### Search over biaxial strain in the (0001) plane for a target volume per atom of AlIn3As4 (R3m)

Task: find the biaxial strain in the (0001) plane at which AlIn3As4 (R3m) has a volume per atom of 26.685 Å³ (tolerance 0.040 Å³). Calculations are run with PET-MAD-S 1.6 in UPET 0.3.1. Only the settings -2.4, -1.6, -0.8 and 0 % are available for calculation.

A first run at 0 % gives 26.965 Å³. Because stretching a crystal usually gives it more volume, and the value obtained so far is too high, the search was moved to -1.6 %. This run gave 26.369 Å³.

By a straight line through the two latest results, the target lies at about -0.75 %. The run at -0.8 %, nearest to it, gives 26.672 Å³. The value is within the tolerance, and the search was stopped here, after three runs.